### CdF2 (fluorite): adjusting pressure to obtain a required minimum direct gap

The minimum direct gap of CdF2 (fluorite) is to be brought to 6.513 eV, within 0.020 eV, by adjusting the pressure. All runs use G0W0@PBE in VASP 6.6.1. All calculations start from geometries previously relaxed with PBEsol. Results can be obtained at 0, 3, 6, 9 and 12 GPa. Intermediate or additional settings are not available.

A first calculation is made at 0 GPa, with the result 6.162 eV. An extreme setting was used for the first run, and the resulting value fell short of the target. The remaining settings all lie on one side of it. Of these, 6 GPa came next and gave 6.377 eV. The straight line through the previous two results meets the target at about 9.8 GPa. Taking the nearest available setting, 9 GPa, the value obtained is 6.451 eV. On a linear estimate from the last two runs, about 11.5 GPa is required. The run at 12 GPa, closest to this, gives 6.509 eV. The target is thereby reached within the tolerance, which ends the search after a total of four runs.